# Log: density of SiGe2 (Pmn2_1) as a function of strain along [001] under uniaxial stress

Goal: a density of 4.480 g/cm³ for SiGe2 (Pmn2_1), within 0.004 g/cm³, by tuning the strain along [001] under uniaxial stress. Calculations: Tersoff in LAMMPS. For this, I am restricted to runs at -4.5, -3, -1.5 and 0 %.

The first run, at -4.5 %, gives 4.505 g/cm³. The current value is too high, and stretching a crystal usually lowers its density. That points me to -1.5 %, which came out at 4.449 g/cm³.

Drawing a straight line through the last two points puts the target near -3.2 %. At -3 %, the nearest available, the result is 4.478 g/cm³. Good enough: the result is within tolerance, and I made three runs in total.